## Finding a wanted band gap among crystals of space group C2/m that contain oxygen

Which of 8 crystals of space group C2/m that contain oxygen reaches a band gap of 5.25 eV, within 0.10 eV? PBE0 calculations in the unnamed code test one candidate at a time. Structures come from an earlier relaxation with PBE. The table gives the known mean atomic mass for every candidate.

| candidate | mean atomic mass (u) |
|---|---|
| Al2O3 | 20.39 |
| TiZn2SnO6 | 39.33 |
| V2Cd2O7 | 39.88 |
| MgSnO3 | 38.20 |
| MgGeO3 | 28.99 |
| HfTiZn2O6 | 45.31 |
| ZrTiZn2O6 | 36.58 |
| MgSiO3 | 20.08 |

Earlier results for crystals of space group C2/m that contain oxygen show that a higher mean atomic mass mostly goes with a smaller band gap, which guides the choice.

First candidate: MgSnO3, with a band gap of 4.33 eV.

To go up, the next choice is MgGeO3, whose mean atomic mass of 28.99 u is lower. It gives 5.23 eV.

This crystal fits the target, so the search stops here.